## Finding the share of Al replaced by Cd that gives Al4GaAs5 (Cm) a chosen lattice parameter c

The share of Al replaced by Cd is varied until the lattice parameter c of Al4GaAs5 (Cm), calculated with PET-OMAD-S in UPET, lies within 0.010 Å of 9.882 Å. Calculations are available only at 0, 8.33, 12.5 and 25 %.

The first result, at 12.5 %, is 9.912 Å. This is too high, and one run does not show which way to go, so a second run follows at 0 %. It gives 9.832 Å. Through the last two results, a straight line meets the target at about 7.8 %, so the next run is at 8.33 %. It gives 9.880 Å. That lies close enough to the target of 9.882 Å, and the search stops here.